## Searching crystals that contain hafnium for a given band gap

This search looks for a crystal with a band gap of 5.611 eV, within 0.200 eV, among 13 crystals that contain hafnium. The band gap is calculated with RPBE in SIESTA, one candidate at a time. Structure relaxation was done in a separate step with PBEsol. Each candidate's mean atomic mass is available before the search starts. The values are as follows.

\begin{tabular}{lrr}
\hline
candidate & structure & mean atomic mass (u) \\
\hline
HfTiPb2O6 & I4mm & 73.7 \\
ZrHfCN & R3m & 73.9 \\
Hf2GeSnO8 & I-4m2 & 56.4 \\
BaSrHf2O6 & P4/mmm & 67.8 \\
ZrHf2TaSi4 & Pmm2 & 92.7 \\
HfTiPb2O6 & P4/mmm & 73.7 \\
Zr3HfO8 & Pm-3m & 48.3 \\
HfO2 & rutile & 70.2 \\
HfSi3O8 & P3 & 32.6 \\
Hf4SiGeSn2O16 & P-4m2 & 54.5 \\
HfTiSi2 & Pmc2\_1 & 70.6 \\
HfTi2CN2 & I4/mmm & 52.4 \\
Hf2TiCN2 & P-3m1 & 74.1 \\
\hline
\end{tabular}

For crystals that contain hafnium, earlier results show a trend. Where the mean atomic mass is higher, the band gap is mostly smaller. The choice of candidates follows this trend.

1. Hf4SiGeSn2O16 is calculated first. It gives 3.411 eV.
2. Since the value is too low, the next crystal needs a lower mean atomic mass. HfSi3O8 has a mean atomic mass of 32.6 u. Its calculated value is 5.569 eV.

The sought crystal has been found. No further candidates are checked.